Determination of the pressure that gives C (diamond) the required density

The pressure is varied until the density of C (diamond) equals 3.588 g/cm³ to within 0.005 g/cm³. Each run is a calculation with PBEsol in Quantum ESPRESSO 7.5. Runs can be carried out at 0, 4, 8 and 12 GPa only.

The search begins at 0 GPa, where the result is 3.555 g/cm³. The present value is too low. As pressure raises the density, the appropriate next setting is 4 GPa. The calculation at this setting gives 3.586 g/cm³. This result is within the tolerance, and the search ends after two runs.